**Finding the biaxial strain in the (001) plane at which La2CoAuSb4 (P-4m2) reaches a set strain normal to the plane**

The aim is the biaxial strain in the (001) plane at which the strain normal to the plane of La2CoAuSb4 (P-4m2) comes to -1.639 %, within 0.200 %. The runs use LDA in VASP 6.6.1. No setting other than -1.5, -0.75, +0.75 and +1.5 % can be run.

A first calculation at +1.5 % returns -2.005 %. The current value is too low, and a crystal that is stretched in a plane usually gets thinner across it. This points to -0.75 % as the next setting. It gives 0.985 %. The target lies between the results at -0.75 % and +1.5 %, so the next run is at +0.75 %. It gives -0.981 %. The search ends without a match. The neighbouring settings +0.75 % and +1.5 % give results on either side of -1.639 %, both outside the tolerance. +1.5 % comes closest, with -2.005 %. Linear interpolation puts the target at about +1.23 %.